Selecting from crystals of space group I-42m by band gap

This section searches 11 crystals of space group I-42m for a band gap of 0.86 eV, within 0.20 eV. Each candidate is calculated in turn with PBE in the unnamed code.

The following table gives the volume per atom of each candidate. The values come from earlier calculations.

```
candidate    volume per atom (Å³)
AlGaAg2Se4                  25.48
Zr3HfS8                     20.94
Cu2ZnSnSe4                  23.93
LaLuAl2O6                   10.67
SrCaRu2O6                   12.04
CaBe3O4                      8.93
ZrHf3In6Au6                 20.35
MgBe3O4                      8.13
Zr3HfSe8                    24.39
GeSn3O8                     11.31
Be3CdO4                      8.95
```

Within crystals of space group I-42m, the band gap is mostly smaller where the volume per atom is larger. This rule from earlier results directs the search.

The first run is for SrCaRu2O6. It gives 0.00 eV. Too low a value calls for a smaller volume per atom. The next candidate is Be3CdO4, at 8.95 Å³. The result is 3.00 eV. The last two results define a straight line. It reaches the target at a volume per atom of about 11.15 Å³. GeSn3O8 is nearest among those left, at 11.31 Å³, and it gives 0.74 eV. This value is close enough to the target. No further crystal is checked.